Search across 12 gallium-doped crystals. Target substitution energy: 0.404 eV ± 0.100 eV. Each candidate is run with MACE-MPA-0 in MACE. For each candidate, distance to the site's neighbours is already known from earlier calculations:

```
candidate	crystal structure	defect	mean distance to neighbours (Å)
Si3SnO8	Immm	Ga-doped, cell of 48 atoms	1.976
CaCN2	R-3m	Ga-doped, cell of 32 atoms	1.728
Mg5Zn3O8	C2/m	Ga-doped, cell of 32 atoms	2.059
Ti2Si3Ge	P2	Ga-doped, cell of 36 atoms	2.715
CoNi3Si8	Pm-3m	Ga-doped, cell of 24 atoms	2.404
HgZnTe2	P6_3mc	Ga-doped, cell of 32 atoms	2.774
MoGe2	I4/mmm	Ga-doped, cell of 27 atoms	2.770
Ti3Co3Si2Ge	P-6	Ga-doped, cell of 27 atoms	2.554
Si7Ge	Amm2	Ga-doped, cell of 32 atoms	2.390
TiMoSi	Ima2	Ga-doped, cell of 24 atoms	2.589
In2Si2O7	Fd-3m	Ga-doped, cell of 44 atoms	1.990
Nb3Ge	Pm-3n	Ga-doped, cell of 32 atoms	2.897
```

Among gallium-doped crystals, earlier results link a larger distance to the site's neighbours to a lower substitution energy in most cases. The search uses this to pick the next candidate.

The first crystal calculated is Ga-doped Mg5Zn3O8, with a substitution energy of 0.723 eV. Result too high. Next candidate Ga-doped CoNi3Si8, distance to the site's neighbours 2.404 Å, larger than before. Result 0.043 eV. This lies below the target. A crystal with a smaller distance to the site's neighbours is tried next: Ga-doped Si7Ge, at 2.390 Å. The result is 0.314 eV. This crystal is the one the search was looking for.